The aim is the strain along [001] under uniaxial stress at which TaNbO5 (Pmn2_1) has a minimum direct gap of 2.677 eV, to within 0.010 eV. Calculations use PBE in VASP 6.6.1. Only the settings 0, +1, +2 and +3 % are available for calculation, and no values in between can be run.

First, 0 %: the run gives 2.900 eV. The first run used the setting at one end of the range, and its result was too high. Only settings on one side remain, so the next run used +2 %, which gave 2.748 eV. A straight line through the last two runs reaches the target at about +2.9 %. The nearest available setting, +3 %, gives 2.681 eV. Since the result is within the tolerance, the search ends.